HfFe2MoSb2 (R3m): setting the volume per atom by biaxial strain in the (0001) plane

The question is which biaxial strain in the (0001) plane brings the volume per atom of HfFe2MoSb2 (R3m) to 17.319 Å³, within 0.010 Å³. Calculations with PET-OMAD-S in UPET answer it. The available settings are 0, +0.5, +1 and +1.5 %. No others can be run.

The first run, at 0 %, gives 17.211 Å³. So far the result is too low. Since stretching a crystal usually gives it more volume, the next setting is +0.5 %. It gave 17.312 Å³. The result lies within the tolerance. No further runs are needed.